Using MACE-MPA-0 in MACE, we search for the biaxial strain in the (001) plane at which the volume per atom of Ni8Si7Ge (Cm) equals 12.087 Å³ to within 0.009 Å³. Here the choice is limited: a run can be performed at -1.5, -1, -0.5 and 0 %, and at no other setting.

We begin at -0.5 %, where the calculation yields 12.214 Å³.

To correct a value that is too high, we use the fact that stretching a crystal usually gives it more volume. It points to -1.5 % as the next setting, for which we find 12.093 Å³. That falls within the tolerance, so no further runs are needed, and the search is complete after two runs.